Which of the crystals of space group Pm has the wanted minimum direct gap

Among 13 crystals of space group Pm, we search for a minimum direct gap of 1.374 eV, with a tolerance of 0.040 eV. The minimum direct gap is calculated for one candidate after another, with r2SCAN+rVV10 in VASP. Earlier calculations give the formation energy for each candidate. They are listed in the table below.

```
candidate   formation energy (eV/atom)
GeSb2Te3Se                      −0.126
Mg2ZnGe3O6                      −1.744
W4TeSe3S4                       −0.716
Ge3PbSe4                        −0.304
Ge3PbS4                         −0.406
Ge8Te3Se4S                      −0.132
SnSeS                           −0.500
Ge4TeSe2S                       −0.168
Mo4Te4Se3S                      −0.524
GeSnSeS                         −0.377
Pb4TeSe2S                       −0.605
Sn4TeSe2S                       −0.427
Ge4Te3Se                        −0.068
```

The choice was guided by earlier results for crystals of space group Pm. In that group, those with a higher formation energy mostly have a smaller minimum direct gap. The search begins with GeSb2Te3Se. Its minimum direct gap is 0.416 eV. Since the result is too low, we look for a lower formation energy. W4TeSe3S4 has −0.716 eV/atom. Its result is 1.359 eV. This result is within the tolerance, so the search is over. This is the crystal we wanted.